Looking for a crystal with a chosen work function among films that contain carbon

Among 12 films that contain carbon, I searched for the one whose work function is 4.01 eV, with a tolerance of 0.05 eV. I calculated the work function for each candidate in turn using PBE in GPAW 26.7.0. Earlier calculations give the mean nearest-neighbour distance for every candidate. I list them below.

```
candidate        crystal structure                    film  mean nearest-neighbour distance (Å)
Ta4Nb2C3(10-10)                  –  8 Å, Nb at the surface                                2.152
ZrC(001)                 rock salt                   7.1 Å                                2.291
Si4C(110)                     C2/m                   7.1 Å                                2.072
Hf2VC3(100)                   C2/m                  20.3 Å                                2.170
HfNbCN(11-20)                  R3m                   8.0 Å                                2.125
TaNbC2(100)                   C2/m                   6.3 Å                                2.134
SiC(010)                        Cm                   5.6 Å                                1.689
GeSnC2(11-20)                  R3m                   5.1 Å                                1.747
ScTaC2(11-20)                 R-3m                   9.6 Å                                2.143
HfNbC2(11-20)                 R-3m                   8.0 Å                                2.174
WMoC(11-20)                    R3m                   6.0 Å                                2.033
ZrTaC2(110)                 P4/mmm                   4.6 Å                                2.206
```

Earlier results for films that contain carbon show that those with a larger mean nearest-neighbour distance mostly have a smaller work function. I used this to guide my choice.

I began the search with ScTaC2(11-20) and obtained 3.61 eV. This was too low, so I chose a crystal with a smaller mean nearest-neighbour distance next: WMoC(11-20), whose mean nearest-neighbour distance is 2.033 Å. It gave 4.05 eV. This crystal is the one I was looking for, so the search ended there.